Which of 14 crystals of space group I4/mmm has a transverse speed of sound of 2.89 km/s, within 0.08 km/s? To answer this, the candidates are calculated one at a time with PET-OMat-S in UPET.

For each candidate, the volume per atom is already known from earlier calculations. The following table gives these values.

| candidate | volume per atom (Å³) |
|---|---|
| HfTi6N7 | 9.99 |
| CsV2P2 | 23.75 |
| ScPd7As2 | 16.73 |
| Ni8W | 11.24 |
| AlCu3Pt4 | 13.92 |
| Hf2WC3 | 11.74 |
| Ti2AlAg | 16.74 |
| K5Sr2Bi3 | 45.38 |
| ZrMo2CN2 | 11.00 |
| K3Co2Cl7 | 25.56 |
| Hg5Te4S | 28.03 |
| NiAgRu2 | 13.93 |
| FeP | 12.21 |
| Co2Ni | 10.81 |

Earlier work on crystals of space group I4/mmm gives a rule. A larger volume per atom mostly means a lower transverse speed of sound. The search follows this rule. ZrMo2CN2 is the first candidate. Its transverse speed of sound is 3.54 km/s. The value is too high. So the search moves to a larger volume per atom. The next candidate is Ti2AlAg (16.74 Å³), which gives 2.54 km/s. By a linear estimate, the target needs a volume per atom of about 14.73 Å³. Among the remaining crystals, NiAgRu2 is closest (13.93 Å³). It gives 2.34 km/s. The result for NiAgRu2 moved away from the target. This goes against the rule of thumb. So the volume per atom is not all that counts. The search goes on. As the value lies below the target, the search continued with Ni8W, which has a smaller volume per atom of 11.24 Å³ and gives 2.94 km/s. This crystal fits. Four runs were made in all.